This study addressed the thickness of a film with (110) faces required for an electron affinity of 3.63 eV in ZnBeO2 (I-42d), within 0.01 eV. The electron affinity was calculated with PBE using Quantum ESPRESSO 7.5. Only the settings 4.6, 6.1, 7.6 and 9.1 Å were available for the calculations.

The first run, at 9.1 Å, gave 3.65 eV. With the first result too high at an end of the available range, all remaining candidates lay on a single side. 6.1 Å was tried next and gave 3.59 eV. Since the target fell between the values obtained at 6.1 Å and 9.1 Å, an intermediate run at 7.6 Å followed and yielded 3.63 eV. This met the target of 3.63 eV within the tolerance, completing the search after three runs.